The aim is to find, among 12 crystals of three elements, one with a band gap of 9.5 eV, give or take 0.2 eV. Candidates are calculated one by one with HSE06@PBE in GPAW. Structure relaxation was done separately, with r2SCAN, ahead of the calculations reported here. The mean atomic mass of each candidate is already known and is listed below.

```
candidate           mean atomic mass (u)
CaInBr3 (Pnma)                        79
AgBiI4 (Imma)                        137
Ta3NbO10 (Pm)                         57
NaMgSb (P4/nmm)                       56
Sr3AsBr3 (Pm-3m)                      82
RbNaF2 (P4/mmm)                       37
Cs2SiF6 (Fm-3m)                       45
AlIn2Sb3 (I-4m2)                     104
Cs3AuSe (P6_3/mmc)                   135
Y2CdS4 (spinel)                       60
TaNbS5 (Pmm2)                         62
KAgF2 (P-3m1)                         46
```

The choice is guided by a trend seen earlier for crystals of three elements: those with a higher mean atomic mass tend to have a smaller band gap.

First up is NaMgSb, which gives 1.6 eV. Below target. Next is Cs2SiF6, chosen for its lower mean atomic mass (45 u), and it gives 9.4 eV. This is the crystal we were looking for, found after two runs.